The goal is an elastic constant C44 of 54.8 GPa, to within 7.0 GPa, among 11 crystals that contain carbon. Candidates are calculated one after another with PET-OMAD-S in UPET 0.3.1.

Previous calculations provide the formation energy for each candidate, shown in the table.

```
candidate  structure  formation energy (eV/atom)
TiTaVC2          R3m                       -0.66
HfGeSnC         P3m1                        0.40
HfAlC2        P4/mmm                       -0.11
TiTaC2          R-3m                       -0.88
CsSc2AsC        P4mm                       -0.45
TaSiC2           R3m                        0.06
Lu3InC         Pm-3m                       -0.57
Ti2VC2N        P-3m1                       -1.19
HfNb2CN2        P3m1                       -1.21
SrHfC3N6          R3                       -0.71
LuMgAlC2       P-4m2                        0.14
```

In earlier results for crystals that contain carbon, formation energies and elastic constants C44 mostly move in opposite directions: a higher formation energy, a lower elastic constant C44. The selection follows this trend.

We start with TiTaVC2 and obtain 95.0 GPa. Above the target. Next is CsSc2AsC, whose formation energy is higher at -0.45 eV/atom, with a result of 3.0 GPa. The linear estimate is a formation energy of about -0.57 eV/atom. Of the remaining candidates, Lu3InC comes closest with -0.57 eV/atom, and it gives 58.3 GPa. This is the crystal that was looked for. Total: three runs.